The task is to find the biaxial strain in the (0001) plane at which Ti (hcp) has an in-plane stress of -1.5 GPa, to within 0.3 GPa. Calculations with GFN1-xTB, run in tblite, are used for this. The admissible settings are -1, -0.5, +0.5 and +1 %, and no values between them are computed.

We begin at -1 %, which yields -2.8 GPa. Result so far: too low. Physical basis for the next step: more stretching needs more tensile stress. Next setting: -0.5 %, giving -1.4 GPa.

Since this value is within the tolerance, no further run is needed. In total, the search took two runs. Linear interpolation between the runs places the exact value -1.5 GPa at roughly -0.536 %.